The task is to find, among 10 crystals that contain niobium, a crystal whose formation energy is −3.034 eV/atom to within 0.100 eV/atom. The formation energy is computed with MACE-MPA-0 in MACE, one crystal after another.

The table below lists the mean nearest-neighbour distance for each candidate, taken from earlier calculations.

| candidate | structure | mean nearest-neighbour distance (Å) |
|---|---|---|
| Nb2CN | Pmm2 | 2.250 |
| KBaTiNbO6 | F-43m | 2.180 |
| ZrNbC2 | P-3m1 | 2.323 |
| NbMo7 | C2/m | 2.739 |
| Nb4AsP3 | Cm | 2.532 |
| SrCa3Nb2O9 | P-3m1 | 2.114 |
| NbAlB4 | Pmmm | 1.957 |
| ZrNbO4 | Pmc2_1 | 2.105 |
| Sr2ZrNbO6 | Pmm2 | 2.188 |
| NbCo2Mo | Cmmm | 2.665 |

Previous results for crystals that contain niobium indicate that the formation energy is mostly higher when the mean nearest-neighbour distance is larger. That helps us choose among the candidates.

Our first candidate, SrCa3Nb2O9, gives −2.885 eV/atom. The value exceeds the target. Next is ZrNbO4, with a smaller mean nearest-neighbour distance, namely 2.105 Å. The calculation gives −2.992 eV/atom. This is the crystal that meets the target of −3.034 eV/atom, so the search is complete.